For In3Cu5O4 (C2), the in-plane stress depends on the biaxial strain in the (001) plane. The aim is to find the setting that gives 0.6 GPa within a tolerance of 0.1 GPa, and PBEsol calculations in VASP 6.6.1 are used for this. Only a limited set of settings is available for the calculations, namely -2, -1, +1 and +2 %.

A starting value of -0.2 GPa is obtained at -1 %. It is known that more stretching needs more tensile stress. With the current value too low, the setting is therefore moved to +1 %, and 0.3 GPa is obtained. Drawing a straight line through the two most recent results places the target at about +2.2 %. The calculation is carried out at +2 %, the setting closest to this, giving 0.6 GPa. This is within the tolerance, and the search is ended.

A summary of all runs is given in the following table, arranged in the order in which they were made.

| strain (%) | in-plane stress (GPa) |
|---|---|
| -1 | -0.2 |
| 1 | 0.3 |
| 2 | 0.6 |